# Searching among crystals of two elements for a given density

This section seeks, among 12 crystals of two elements, a crystal whose density equals 2.21 g/cm³ to within 0.30 g/cm³, with each candidate calculated in turn using r2SCAN as implemented in VASP.

The table below lists the candidates together with their mean atomic mass, which is already known.

```
candidate           mean atomic mass (u)
Al3Co (P4/mmm)                     34.97
CaCd3 (Cu3Au type)                 94.33
Si3C (P-4m2)                       24.07
Cd3Bi2 (Pn-3m)                    151.04
InAg3 (P-3m1)                     109.61
Cd3As2 (Pn-3m)                     97.41
NaO (P6_3/mmc)                     19.49
OsAs2 (Pnnm)                      113.36
SbO (Pm-3m)                        68.88
SnBi (NiAs type)                  163.84
TaS4 (P4/mcc)                      61.84
TiCu (Amm2)                        55.71
```

Among crystals of two elements, a higher mean atomic mass has mostly gone together with a higher density in earlier results, which provides a guide for the search. Starting with TiCu, the calculation gives a density of 6.46 g/cm³. Since this is too high, a crystal with a lower mean atomic mass is taken next: NaO, with a mean atomic mass of 19.49 u, which gives 2.05 g/cm³. This crystal is therefore the one that was sought, and the search ends here.